Among 15 crystals of space group P3m1, a Fermi velocity of 2.117 ×10⁵ m/s, within 0.300 ×10⁵ m/s, is sought. Each candidate is calculated in turn with PBE in FLEUR MaX-R8.1. The crystal structures had been relaxed with r2SCAN before these calculations. The candidates and their known mean atomic mass are as follows.

\begin{tabular}{lr}
\hline
candidate & mean atomic mass (u) \\
\hline
Ti2AlPt & 79 \\
TaSiC2 & 58 \\
AlMoN2 & 38 \\
Ti2AlAg & 58 \\
AlWCO & 60 \\
Ti2AlRu & 56 \\
AlWCN & 59 \\
In2CO & 64 \\
InCuAg2 & 99 \\
Ti2AlCu & 47 \\
NbAlN2 & 37 \\
AlWN2 & 60 \\
GeSnPbC & 103 \\
WMoN2 & 77 \\
InAg2Au & 132 \\
\hline
\end{tabular}

Among crystals of space group P3m1, those with a higher mean atomic mass have mostly had a higher Fermi velocity in earlier results, and the search uses this. First candidate: In2CO. Its Fermi velocity comes out as 4.329 ×10⁵ m/s. This is too high, so the next candidate has a lower mean atomic mass: Ti2AlCu, with 47 u. It gives 2.676 ×10⁵ m/s. Following a linear estimate, the target should lie at a mean atomic mass of about 41 u. No remaining crystal is closer to this than AlMoN2, at 38 u. Its result is 2.315 ×10⁵ m/s. The result is within the tolerance. This crystal is the one sought, found after three runs.